At what thickness of a film with (11-20) faces does the surface energy of Zr2CS (P6_3/mmc) come to 2.145 J/m², within a tolerance of 0.020 J/m²? This is settled by calculations at the PBE level in Quantum ESPRESSO. Calculations are, however, available only at 3.4, 5.1, 6.8 and 8.6 Å, so the answer must be drawn from these settings alone.

We begin at 8.6 Å, which gives 2.191 J/m². 6.8 Å is taken next, because the first run, made at the outermost setting, returned a value that was too high and so left only one direction open. The value at 6.8 Å is 2.190 J/m². The change was in the right sense but too small, and 5.1 Å, beyond the last setting, is tried next. This yields 2.145 J/m². As this is within the tolerance of the target, the search is complete, having required three runs in all.